# Which value of the thickness of a film with (100) faces gives SnO2 (rutile) the required minimum direct gap

We want the thickness of a film with (100) faces that brings the minimum direct gap of SnO2 (rutile) to 1.64 eV, with a tolerance of 0.02 eV. To find it, we run calculations with PBE in the unnamed plane-wave code at several settings. Only the settings 7.2, 9.7, 12.1 and 14.5 Å are open to us, so we work with these.

We start at 14.5 Å. The result is 1.20 eV.
We began at one end of the range and got a value below the target. The search can only continue in one direction now. Trying 9.7 Å gives 1.44 eV.
That step helped but fell short. Going on to 7.2 Å gives 1.63 eV.
That is within the tolerance of the target, so no further runs are needed.